Candidates: 12 films with (0001) faces. Target: a work function of 5.29 eV, within 0.05 eV. Method PBEsol, code Quantum ESPRESSO, one candidate per run.

The mean nearest-neighbour distance of each candidate is known from previous calculations:

```
candidate,crystal structure,film,mean nearest-neighbour distance (Å)
Zr(0001),hcp,12.8 Å,3.048
IrRu2(0001),CdI2 type,13.2 Å,2.635
Ge(0001),hcp,7.5 Å,2.913
Zr3Hf(0001),P6_3/mmc,5.1 Å,2.913
InMo3Se3(0001),P6_3/m,6.7 Å,2.630
LaAl3(0001),P6_3/mmc,9.2 Å,2.850
Zr3N2(0001),R-3c,5.2 Å,2.092
Ag(0001),hcp,7.1 Å,2.852
IrRu(0001),–,"8 Å, Ir at the surface",2.613
Te(0001),P3_121,10.0 Å,2.814
Cu(0001),hcp,6.2 Å,2.507
Rh3Ru2(0001),–,"11 Å, Ru at the surface",2.611
```

Among films with (0001) faces, a larger mean nearest-neighbour distance mostly goes with a smaller work function, according to earlier results. The search uses this.

For Zr(0001), the first candidate, the work function comes out as 4.31 eV. To bring the value up, IrRu2(0001) is taken next, with a smaller mean nearest-neighbour distance of 2.635 Å. It gives 5.31 eV. This is the crystal that was looked for, after two runs.